Calculations with PET-OMAD-S in UPET were used to find the strain along [010] under uniaxial stress giving Ta2O5 (Cmmm) a maximum zone-centre phonon frequency without LO shift of 814.4 cm⁻¹, within 3.0 cm⁻¹. Runs were possible only at the following settings: -2, -1, 0, +1 and +2 %.

A first run at 0 % gave 827.7 cm⁻¹. Too high so far. One run alone could not show the direction, and a second was made at -1 %, with 843.2 cm⁻¹. A straight line through the last two runs reached the target at about +0.9 %. The nearest setting available, +1 %, gave 815.7 cm⁻¹. This was close enough to 814.4 cm⁻¹, and the search was closed after three runs.